Searching crystals that contain cobalt for a given mean nearest-neighbour distance

This search looks for a crystal with a mean nearest-neighbour distance of 2.1980 Å, within 0.0200 Å, among 15 crystals that contain cobalt. The mean nearest-neighbour distance is calculated with r2SCAN in VASP, one candidate at a time.

The table below gives the known mean atomic mass of each candidate.

| candidate | mean atomic mass (u) |
|---|---|
| TiNbCo6 (P4/mmm) | 61.8 |
| TaCo6W (P-6m2) | 89.8 |
| Co9S8 (Fm-3m) | 46.3 |
| CoP2 (Pa-3) | 40.3 |
| Al8Co2NiPt (P422) | 49.0 |
| TiCoCu2Se4 (I-42m) | 68.7 |
| Al2CoRu (P4/mmm) | 53.5 |
| Co3NiSi2 (Pm) | 48.6 |
| CoGe2 (Cmce) | 68.1 |
| MnAlCo2 (P4/mmm) | 49.9 |
| CoNi2W2Si4 (P3m1) | 72.9 |
| Co2SO (P-6m2) | 41.5 |
| NbCoCu (Imma) | 71.8 |
| Co6NiIr (P-6m2) | 75.6 |
| Ta2CoO6 (P4_2/mnm) | 57.4 |

Among crystals that contain cobalt, a higher mean atomic mass mostly goes with a larger mean nearest-neighbour distance. The search uses this to choose the next candidate.

1. Co3NiSi2 is calculated first. It gives 2.2969 Å.
2. The value is too high. CoP2 is calculated next, because its mean atomic mass of 40.3 u is lower. The result is 2.2052 Å.

This crystal meets the tolerance. The search among candidates is complete.